**The minimum direct gap across crystals that contain molybdenum: looking for a given value**

The goal is to find which of 12 crystals that contain molybdenum has a minimum direct gap of 1.41 eV, within 0.07 eV. The minimum direct gap is calculated with PBE+D3(BJ) in GPAW, one candidate at a time.

We begin with known values. The following table gives the mean nearest-neighbour distance of each candidate from earlier calculations.

| candidate | structure | mean nearest-neighbour distance (Å) |
|---|---|---|
| W3MoSe2S6 | P3m1 | 2.428 |
| WMoTe2Se2 | P3m1 | 2.597 |
| Mo3SnSe2S6 | P3m1 | 2.469 |
| Mo2TeSe2S | P2_1/m | 2.491 |
| Mo3Se2S4 | P1 | 2.426 |
| Mo4SeS7 | P3m1 | 2.410 |
| W3MoSe3S5 | Pm | 2.436 |
| TaVMo2O11 | R3m | 1.776 |
| Mo2SeS3 | Pmm2 | 2.419 |
| MoGeN2F4 | Amm2 | 1.771 |
| Mo2SeS3 | P2/m | 2.418 |
| MoO3 | Ama2 | 1.744 |

Among crystals that contain molybdenum, a larger mean nearest-neighbour distance mostly goes with a smaller minimum direct gap. This is known from earlier results. It helps us choose the next candidate. The search begins with TaVMo2O11. Its minimum direct gap is 1.30 eV. Since the value is too low, the search moves to a smaller mean nearest-neighbour distance. The next candidate is MoO3, with 1.744 Å. It gives 3.19 eV. This is too high. The next choice is MoGeN2F4, which has a larger mean nearest-neighbour distance of 1.771 Å. Its result is 2.65 eV. After three runs, no matching crystal was found. The search rule and the earlier results set the expected mean nearest-neighbour distance between 1.771 Å and 1.776 Å. However, no untried candidate has a mean nearest-neighbour distance in this interval. The nearest result belongs to TaVMo2O11, with a value of 1.30 eV.